### Screening crystals that contain zirconium for a target density

We search 13 crystals that contain zirconium for one with a density of 5.4 g/cm³. A deviation of up to 0.2 g/cm³ is accepted. Each candidate is calculated in turn with SevenNet-0 in SevenNet.

The table below lists the mean atomic mass of each candidate. These values are already known.

```
candidate       structure  mean atomic mass (u)
ZrSe2                Pbcn                    83
ZrRuPb2O6          P4/mmm                    70
Zr2V2WMo             C2/m                    94
ZrN             NiAs type                    53
ZrHfN2               Pmmn                    74
Ba3SrZr2Sn2O12       I4mm                    56
La2ZrPbO6             R32                    67
BaSrZrTiO6           P4mm                    46
ZrHfCu6B             P4mm                    74
CaZrO3                 Cm                    36
BaCaZrTiO6          F-43m                    41
ZrHfSnO6             P3m1                    54
Zr2Hf2NbN5            R3m                    70
```

For crystals that contain zirconium, earlier results link mean atomic mass and density. When the mean atomic mass is higher, the density is mostly higher as well. This guides the search. First, Ba3SrZr2Sn2O12 is calculated. Its density is 6.2 g/cm³. This is above the target. A lower mean atomic mass should help. ZrN has a mean atomic mass of 53 u, and its result is 6.9 g/cm³. Against the rule of thumb, ZrN moved the value away from the target. The mean atomic mass is therefore not the only thing that matters. The search proceeds. Since the result is too high, the next candidate has a lower mean atomic mass. It is CaZrO3, whose mean atomic mass is 36 u. The calculation gives 4.4 g/cm³. A linear estimate suggests a mean atomic mass of about 43 u. No remaining candidate is closer to this than BaCaZrTiO6, at 41 u. The calculation gives 5.0 g/cm³. A linear estimate from the last two results points to a mean atomic mass of about 44 u. The closest remaining candidate is BaSrZrTiO6, with 46 u. Its result is 5.5 g/cm³. This crystal meets the target within the tolerance. No further candidates are needed.